# Determination of the number of layers that yields a target minimum direct gap in MoTe2 (R3m)

We determine the number of layers at which the minimum direct gap of MoTe2 (R3m) reaches 2.10 eV to within 0.01 eV, using PBE0@PBE calculations performed with GPAW. Structural relaxation preceded the present calculations and was carried out with rVV10. The set of settings at which runs were possible comprises 1, 2, 3 and 4 layers and no others.

We begin at 3 layers, which gives 2.03 eV. This value is too low, and since a single run does not indicate the direction of change, a second run is made at 4 layers. It gives 1.97 eV. The result departed further from the target, so 2 layers, on the other side, is tried next. It returns 2.10 eV. This falls within the tolerance, and the search is accordingly concluded.